### Searching films that contain tin for a given work function

The task is to pick, from 16 films that contain tin, a crystal whose work function is 4.205 eV, within 0.040 eV. The work function is computed with r2SCAN in the unnamed code, one candidate after another. The mean nearest-neighbour distance values below come from earlier calculations, one for each candidate.

\begin{tabular}{lrrr}
\hline
candidate & crystal structure & film & mean nearest-neighbour distance (Å) \\
\hline
Ti2ZnSn(110) & Pmmm & 7.1 Å & 2.774 \\
InSnBi(100) & I4mm & 9.0 Å & 3.184 \\
CoSn2(101) & – & 8 Å, Sn at the surface & 2.581 \\
AlIn5Sn(100) & – & 12 Å, Sn at the surface & 3.016 \\
Ti3Sn(10-11) & P6\_3/mmc & 10.3 Å & 2.762 \\
AuSn2(100) & Pbca & 3.5 Å & 2.705 \\
AuPdGe4Sn4(010) & – & 12 Å, Ge at the surface & 2.732 \\
Ni3Sn3Bi(010) & Cm & 8.2 Å & 2.566 \\
Si2GeSnC2(100) & I-4m2 & 5.2 Å & 2.014 \\
Nb3Si3SnAs2(100) & – & 10 Å, Sn at the surface & 2.590 \\
Mg2PtSn(0001) & P6\_3/mmc & 16.9 Å & 2.715 \\
LiNi2Sn(110) & Heusler & 6.4 Å & 2.450 \\
CuAuSn2(10-10) & – & 7 Å, Sn at the surface & 2.627 \\
In4AuPdSn4(010) & – & 12 Å, In at the surface & 2.807 \\
Sr2SnBiP2(110) & P4mm & 9.4 Å & 2.682 \\
MgNi2Sn(110) & Heusler & 12.9 Å & 2.585 \\
\hline
\end{tabular}

For films that contain tin, earlier results show that those with a larger mean nearest-neighbour distance mostly have a smaller work function. That helps decide which candidate to try next.

For the first calculation I took AuSn2(100). The result is 4.517 eV.

The value is above the target. A crystal with a larger mean nearest-neighbour distance is needed, so I took In4AuPdSn4(010) (mean nearest-neighbour distance of 2.807 Å), and it gives 4.072 eV.

From a straight line through the two most recent results, the target should sit at a mean nearest-neighbour distance of about 2.777 Å. The best match left is Ti2ZnSn(110) at 2.774 Å, giving 4.202 eV.

With this result the crystal counts as a match for 4.205 eV, and no further candidates need to be checked.